Which of 12 crystals that contain niobium has a formation energy of -0.465 eV/atom, within 0.100 eV/atom? To find out, we calculate the formation energy of one candidate after another with PBEsol in GPAW 26.7.0.

Earlier calculations provide the mean nearest-neighbour distance for every candidate, as summarised below.

| candidate | structure | mean nearest-neighbour distance (Å) |
|---|---|---|
| MgHf2Nb | Pmm2 | 2.957 |
| Hf2NbNiSi4 | Pm | 2.453 |
| NbAlO4 | I-4m2 | 1.934 |
| NbSbO4 | Cmmm | 2.023 |
| HfTaNb2C4 | I-4m2 | 2.232 |
| NaNbO3 | P4/mbm | 2.079 |
| NbV3Rh12 | Im-3m | 2.657 |
| TaNb2PdSi4 | Pm | 2.545 |
| TaNbMo2 | C2/m | 2.741 |
| NbRu2 | cubic Laves | 2.667 |
| Nb2O5 | C2/m | 1.842 |
| HfNbN2 | Pmm2 | 2.230 |

The choice of candidates is guided by earlier results for crystals that contain niobium, in which a larger mean nearest-neighbour distance mostly came with a higher formation energy.

For NaNbO3, the first crystal calculated, the result is -2.569 eV/atom. That is below the target, so we choose TaNbMo2, whose mean nearest-neighbour distance of 2.741 Å is larger. It gives -0.092 eV/atom. From a linear estimate through the last two results, the target lies near a mean nearest-neighbour distance of 2.641 Å. The closest remaining candidate is NbV3Rh12, at 2.657 Å, which gives -0.424 eV/atom. This is the crystal that was looked for, so the search ends here.